The target is a mean nearest-neighbour distance of 1.9178 Å for Al2GaN3 (P3m1), with a tolerance of 0.0020 Å. The biaxial strain in the (0001) plane is varied, and each setting is calculated with PBE in VASP. Only the values -3, -2, -1 and 0 % can be sampled in the calculations.

At -2 %, the first run gives 1.8989 Å. The value so far is too low. We know that stretching a crystal usually moves its atoms apart. The next run therefore used -1 %. It gave 1.9100 Å. From a straight line through the last two points, the target lies at about -0.3 %. The run at 0 % gives 1.9181 Å. This is within the tolerance of the target. The search ends here.